**The longitudinal speed of sound of crystals with the antifluorite structure: looking for a match**

We search 8 crystals with the antifluorite structure for a longitudinal speed of sound of 3.14 km/s, allowing 0.10 km/s either way. One candidate at a time, the longitudinal speed of sound is calculated with SevenNet-0 in SevenNet. For each candidate, the volume per atom is already known from earlier calculations. The values are collected in the following table.

```
candidate  volume per atom (Å³)
Co2P                      11.53
Ga2Au                     19.97
Al2Ni                     14.86
In2Au                     24.95
Fe2Ni                     13.31
Al2Au                     18.58
Mg2Pb                     27.67
Cu2Ge                     15.16
```

Earlier results show that, for crystals with the antifluorite structure, the longitudinal speed of sound is mostly lower where the volume per atom is larger. This is the rule we use to pick candidates.

1. Our first calculation is for Al2Ni, with a result of 6.62 km/s.
2. The result is above the target. We therefore move to a larger volume per atom and try Mg2Pb (27.67 Å³), which gives 3.14 km/s.

After two runs, we have our answer: Mg2Pb, with 3.14 km/s.